**Selecting one of the crystals of space group P3m1 by its density of states near the Fermi level**

The question here is which of 14 crystals of space group P3m1 has a density of states near the Fermi level of 0.475 states/eV per atom, to within 0.020 states/eV per atom. I calculated the density of states near the Fermi level of the candidates one after another with LAK, using VASP. All calculations start from structures that I relaxed previously with rev-vdW-DF2.

The mean atomic mass of each candidate is already known and is listed in the table below.

| candidate | mean atomic mass (u) |
|---|---|
| WSnTe4 | 135 |
| MoSnTe4 | 121 |
| Si3SnC2 | 38 |
| Lu2AlAuSe5 | 108 |
| InGe2SbO5 | 51 |
| NbWSe3S | 91 |
| CdSiSbCl | 74 |
| MgTiGe2Te5 | 95 |
| GeSn4C3 | 73 |
| ReSnTe4 | 136 |
| HfWSnSe6 | 106 |
| Si4GeC3 | 28 |
| AuGe2SbO5 | 60 |
| Si3GeSn2C4 | 44 |

Within crystals of space group P3m1, earlier calculations show that the density of states near the Fermi level mostly rises together with the mean atomic mass, such that a higher mean atomic mass means a higher density of states near the Fermi level. The search followed this trend.

1. I began with Lu2AlAuSe5 and found a density of states near the Fermi level of 0.120 states/eV per atom.
2. This is too low, so I turned to a crystal with a higher mean atomic mass: ReSnTe4, whose mean atomic mass is 136 u. It gave 0.775 states/eV per atom.
3. A straight line through the last two results puts the target at a mean atomic mass of about 123 u. Of the remaining candidates, MoSnTe4 comes closest, at 121 u, and it gave 0.569 states/eV per atom.

After three runs, the search ends without a match. The results so far, together with the rule that guided the search, place the wanted crystal at a mean atomic mass between 108 u and 121 u, yet none of the untried candidates falls in that interval. The closest value I obtained was 0.569 states/eV per atom, for MoSnTe4.